**A crystal with a set maximum zone-centre phonon frequency without LO shift, sought among crystals that contain nitrogen**

Sought: which of 9 crystals that contain nitrogen has a maximum zone-centre phonon frequency without LO shift of 695.0 cm⁻¹, within 10.0 cm⁻¹. The maximum zone-centre phonon frequency without LO shift is calculated with SevenNet-l3i5 in SevenNet, one candidate at a time.

Values of mean nearest-neighbour distance from earlier calculations are given for each candidate in the table below.

\begin{tabular}{lr}
\hline
candidate & mean nearest-neighbour distance (Å) \\
\hline
AlIn2P2N (Imm2) & 2.2836 \\
BaSrNCl (R3m) & 2.8195 \\
Sc3InN (Pm-3m) & 2.4230 \\
ZrHf2TiN4 (P4mm) & 2.1974 \\
CrAlWN3 (R32) & 2.0803 \\
ScAl2GaN4 (P-42m) & 1.9506 \\
Ti2NbMo3N6 (P3m1) & 2.1227 \\
YSc4GaN6 (C2) & 2.2203 \\
Y6AlN7 (C2/m) & 2.3190 \\
\hline
\end{tabular}

The choice was guided by earlier results for crystals that contain nitrogen: where the mean nearest-neighbour distance is larger, the maximum zone-centre phonon frequency without LO shift is mostly lower.

1. First candidate: Sc3InN. Result: 341.5 cm⁻¹.
2. Too low. Next comes ScAl2GaN4, whose mean nearest-neighbour distance is smaller (1.9506 Å). Result: 693.9 cm⁻¹.

ScAl2GaN4 meets the target of 695.0 cm⁻¹ with 693.9 cm⁻¹, after two runs.